### Matching a prescribed maximum atomic spin moment within crystals that contain ruthenium

Calculations with r2SCAN in the unnamed code, carried out for one candidate at a time, are used to find which of 12 crystals that contain ruthenium has a maximum atomic spin moment of 1.877 μB within 0.040 μB. The crystal structures were relaxed beforehand with PBEsol. The density of states near the Fermi level of every candidate is known from earlier calculations and is given in the following table.

| candidate | structure | DOS within 0.2 eV of the Fermi level (states/eV per atom) |
|---|---|---|
| TaRuO4 | Cmmm | 0.40 |
| CoNiPtRu | P4mm | 0.94 |
| Ni6PtRu | Pmm2 | 1.18 |
| CaRuO3 | cubic perovskite | 0.21 |
| CoRuSi2 | P2_1 | 0.07 |
| CoRu | R-3m | 1.25 |
| SrRu2PbO6 | I-42m | 0.27 |
| SrCaRu2O6 | I-42m | 0.27 |
| Sr2RuGeO6 | I4/m | 0.30 |
| Fe2NiRu | P4/mmm | 1.21 |
| Co3Ru4 | R-3m | 1.16 |
| CoNiRu2 | Pmmm | 1.07 |

Among crystals that contain ruthenium, a higher density of states near the Fermi level has in earlier results mostly gone together with a larger maximum atomic spin moment, and the selection follows this relation.

1. TaRuO4 is taken first and gives 0.595 μB.
2. This is too low, so a crystal with a higher density of states near the Fermi level is taken next: CoRu, whose density of states near the Fermi level is 1.25 states/eV per atom. It gives 1.871 μB.

This crystal thus meets the target of 1.877 μB within the tolerance and ends the search after two runs.